For Bi3SbTe3S3 (Cm), the density should reach 6.74 g/cm³, within 0.02 g/cm³. The share of S replaced by Se needed is found with PBE+D3 in CP2K 2026.2. Calculations are available only at 0, 33.3, 66.7 and 100 %.

Starting at 33.3 %, the value is 6.87 g/cm³. Too high, but a single run gives no direction. A second run at 66.7 % gives 7.05 g/cm³. Through the last two results, a straight line meets the target at about 9 %, so the next run is at 0 %. It gives 6.74 g/cm³. This is within the tolerance, so the search ends after three runs.